The lattice parameter a of ZrTaCu2 (P4mm) should reach 4.4474 Å, within 0.0030 Å. The pressure needed for this is found from PBEsol calculations in Quantum ESPRESSO. Calculations are available only at the following settings: 0, 2, 4 and 6 GPa.

Starting at 2 GPa, the value comes out as 4.4295 Å.

The value so far is too low. Since pressure usually shortens the lattice parameters, the next run uses 0 GPa, which gives 4.4480 Å.

With this value inside the tolerance, the search is complete after two runs.